The aim is to determine at which shear strain between [010] and [100] the mean nearest-neighbour distance of Ti2TaPd3Si3 (Amm2) reaches 2.4790 Å, within 0.0005 Å. This is addressed with calculations at the PBEsol level in VASP. Calculations are available only at 0, +1.5, +3 and +4.5 %.

The search begins at 0 %, where the result is 2.4884 Å.

A value that is too high at the very edge of the range leaves only one direction open. Accordingly, +3 % is tried next, with a result of 2.4854 Å.

The result approached the target without reaching it, so the search continues in the same direction. At +4.5 % the value is 2.4791 Å.

This lies within the tolerance, and no further runs are required.